### Target in-plane stress of MoSiC2 (P6_3mc) and the corresponding biaxial strain in the (0001) plane

The question is at which biaxial strain in the (0001) plane the in-plane stress of MoSiC2 (P6_3mc) comes to 2.89 GPa, within 0.60 GPa. It was answered by calculations with MACE-MPA-0 using MACE. Only the values -2, -1, +1 and +2 % can be sampled in the calculations.

The first run, at -2 %, gave -6.27 GPa. Because more stretching needs more tensile stress, a value that is too low indicates on which side the next setting should lie. Accordingly, -1 % was tried, with a result of -2.97 GPa. A straight line through the last two runs reaches the target at about +0.8 %. The nearest available setting, +1 %, gave 2.74 GPa. As this falls within the tolerance, no further settings were examined.